Among 10 crystals that contain palladium, the workflow searches for one with a mean nearest-neighbour distance of 2.82 Å within 0.01 Å. The mean nearest-neighbour distance is obtained from PBEsol calculations in VASP, one candidate at a time. The mean atomic mass of each candidate is already known and is listed below.

| candidate | structure | mean atomic mass (u) |
|---|---|---|
| AgAuPd2Sn2 | P3m1 | 125.9 |
| FeNi2Pd | I4/mmm | 69.9 |
| Ag7Pd | Pmm2 | 107.7 |
| Al2PdPt | P4/mmm | 88.9 |
| Fe3NiPdPt | P4mm | 88.0 |
| ZnPdPb8 | C222 | 182.9 |
| K2AgPdF6 | Fm-3m | 40.6 |
| ZrTaPd2Si4 | Pm | 74.7 |
| Fe2Ni2Pd5Si | P4/mmm | 78.9 |
| MnFe2CoNi2Pd2 | Pmmm | 69.5 |

For crystals that contain palladium, earlier results indicate that the mean nearest-neighbour distance is mostly larger where the mean atomic mass is higher. The search uses this to decide which candidate to try. For the first candidate, Fe3NiPdPt, the calculation gives 2.48 Å. Since the value is too low, a candidate with a higher mean atomic mass is chosen next. This is ZnPdPb8, whose mean atomic mass is 182.9 u, and its result is 2.89 Å. The result is above the target. The search therefore moves to a crystal with a lower mean atomic mass, Ag7Pd (107.7 u), which gives 2.82 Å. That meets the target of 2.82 Å within the tolerance, and the search stops after three runs.